To see at which strain along [001] under uniaxial stress InNi2Sb (Pmma) attains a transverse strain of 0.842 %, within 0.080 %, we run a sequence of calculations with PET-OMat-S in UPET. The calculations are limited to a fixed set of settings, namely -2, -1, +1 and +2 %, and no values in between are available.

At +1 %, the starting point, the result is −0.366 %. The value so far is too low. Since a crystal that is stretched in one direction usually shrinks across it, the next setting should lie on the side this indicates, and so we take −2 %, which gives 0.802 %. With this the target of 0.842 % is reached within the tolerance, and the search ends after two runs.